This section determines, by PBEsol calculations in the unnamed plane-wave code, the share of Pt replaced by Pd that brings the density of Pt2SiGe (Pm) to 11.877 g/cm³ within 0.200 g/cm³. Only the settings 0, 25, 62.5, 87.5 and 100 % can be computed.

At 0 % the calculation yields 13.112 g/cm³. An extreme setting was used first and gave a value above the target. The search is thus confined to the settings on the opposite side, of which 62.5 % is taken next. It yields 10.288 g/cm³. Assuming a straight line through the last two results, the target lies near 27 %. The run is made at the closest available setting, 25 %, and gives 11.993 g/cm³. The deviation from 11.877 g/cm³ is within the tolerance. The search is complete after three runs.